### Finding a crystal with a set electron affinity among films with (11-20) faces that contain chlorine

In this section I try to find which of 10 films with (11-20) faces that contain chlorine has an electron affinity of 3.023 eV to within 0.090 eV, calculating the electron affinity of one candidate after another with HSE06@PBE in GPAW 26.7.0. The crystal structures used here had already been relaxed with r2SCAN before these calculations were carried out.

For each of the candidates, the band gap had already been calculated previously, and the values are listed below.

```
candidate        crystal structure    film  band gap (eV)
Mg2PCl(11-20)                P-6m2  11.2 Å           2.37
Cs3BrCl2(11-20)              P-3m1   9.9 Å           5.00
CaClF(11-20)              P6_3/mmc   9.8 Å           6.38
CdHClO(11-20)               P6_3mc   5.5 Å           4.42
CsGeCl3(11-20)                 R3m  11.6 Å           3.63
Ba2PCl(11-20)                 R-3m   4.6 Å           1.92
YTeCl(11-20)                P6_3mc   6.4 Å           2.60
KClO3(11-20)                   R3m  14.3 Å           6.68
Li2HCl(11-20)                 R-3m  15.0 Å           4.69
CsClO3(11-20)                  R3m   9.5 Å           6.60
```

For films with (11-20) faces that contain chlorine, earlier results indicate that a larger band gap usually goes together with a smaller electron affinity. This helped in deciding which candidate to try. I started with YTeCl(11-20), and its electron affinity comes out as 2.828 eV. Since the result is too low, I chose a crystal with a smaller band gap next, namely Mg2PCl(11-20) (2.37 eV), and it gives 3.068 eV. Since this result lies within the tolerance, this crystal is the one being looked for, and the search was complete after two runs.